**The thickness of a film with (10-10) faces required for a chosen density of states near the Fermi level in ThRh2 (P6_3/mmc)**

In this exercise, the thickness of a film with (10-10) faces is varied until the density of states near the Fermi level of ThRh2 (P6_3/mmc) equals 0.59 states/eV per atom within 0.01 states/eV per atom. The values are calculated with r2SCAN using VASP 6.6.1. The admissible settings for a run are 4, 8.1, 12.1 and 16.2 Å. No other values can be treated.

We begin at 16.2 Å, which yields 0.55 states/eV per atom. The first run was placed at one end of the range of settings, and its result came out too low. Only settings on one side are left to try, so the search moves to 12.1 Å, which gives 0.58 states/eV per atom. This value is close enough to 0.59 states/eV per atom, and the search is complete after two runs.